Locating a crystal with a given elastic constant C44 among crystals of three elements

Using GPAW with PBE+D3(BJ), we calculate the elastic constant C44 of 10 crystals of three elements, one at a time, looking for a value of 49.33 GPa within 0.70 GPa. The table below lists the volume per atom of every candidate, taken from earlier calculations.

```
candidate	structure	volume per atom (Å³)
Mg2PBr	R3m	26.468
GaInS2	P3m1	23.725
ZrTiS4	P-3m1	19.861
GaCuS2	P4/mmm	15.517
MgSnO2	I4mm	16.973
InSbSe3	R3m	25.562
SiSeS	P3m1	19.324
ReSeS	P-6m2	17.725
GeSeS	P-3m1	20.784
TiPbCl6	R3	27.201
```

To guide the choice, we rely on earlier results for crystals of three elements: where the volume per atom is larger, the elastic constant C44 is mostly lower.

The first candidate is MgSnO2, whose elastic constant C44 comes out at 13.33 GPa. This is too low, so the next candidate should have a smaller volume per atom: GaCuS2, with 15.517 Å³. It gives 49.52 GPa. This crystal meets the requirement, so no further candidates need to be checked.